Using PET-OMAD-S+D3(BJ) in UPET, I vary the biaxial strain in the (001) plane until the volume per atom of Cd2TeSe (P-4m2) is 30.022 Å³ to within 0.020 Å³. My runs have to be done at one of -2.4, -1.6, -0.8 and 0 %.

First setting tried: -2.4 %. Result: 29.609 Å³.

The current value is too low, and stretching a crystal usually gives it more volume. That points me to -0.8 %, which came out at 29.894 Å³.

Drawing a straight line through the last two points puts the target near -0.08 %. At 0 %, the nearest available, the result is 30.028 Å³.

Close enough to 30.022 Å³. Search done.

For the record, these are all the runs in the order they were made.

```
strain (%)  volume per atom (Å³)
-2.4                      29.609
-0.8                      29.894
0                         30.028
```